Task: find the pressure at which CdHgTeS (R3m) has a volume per atom of 28.377 Å³ ± 0.050 Å³, using PBEsol in GPAW. Only 0, 0.5, 1 and 2 GPa are available as settings for the runs.

We start at 0 GPa and obtain 29.423 Å³. The value so far is too high. Since pressure lowers the volume per atom, the next setting is 0.5 GPa, which gives 29.130 Å³.

A straight line through the last two runs reaches the target near 1.78 GPa. The nearest available setting is 2 GPa, which gives 28.345 Å³. That meets the target 28.377 Å³ within the tolerance. Search complete after three runs.